The target is a lattice parameter c of 7.146 Å for AlInAsP (P3m1), with a tolerance of 0.020 Å. Runs with SevenNet-0 in SevenNet are made at different values of the share of P replaced by Sb until it is met. No settings other than 0, 33.3, 66.7 and 100 % can be run.

At 0 %, the first calculation gives 6.795 Å. The first run used an extreme setting, and its value was too low. Only settings on one side therefore remain. The next run uses 33.3 %. It gives 6.878 Å.

The direction was correct, but the step was too short. The search continues at 66.7 %, which yields 7.000 Å. Since the last step fell short, the setting is pushed further to 100 %. The result is 7.140 Å. This meets the target of 7.146 Å within the tolerance. Four runs were needed in total.